**Finding the share of Pt replaced by Pd that gives SrPt5 (P6/mmm) the formation energy we want**

We now use VASP and PBEsol to find out at what share of Pt replaced by Pd the formation energy of SrPt5 (P6/mmm) comes to −0.342 eV/atom, allowing a tolerance of 0.008 eV/atom. Only the following settings are available for the runs: 0, 20, 60, 80 and 100 %.

Our first calculation is at 60 %. The result is −0.439 eV/atom. That is too low, and a single run cannot tell us which way to go, so we make a second run at 100 %. It gives −0.336 eV/atom. The result is close enough to the target value of −0.342 eV/atom, so no further runs are needed.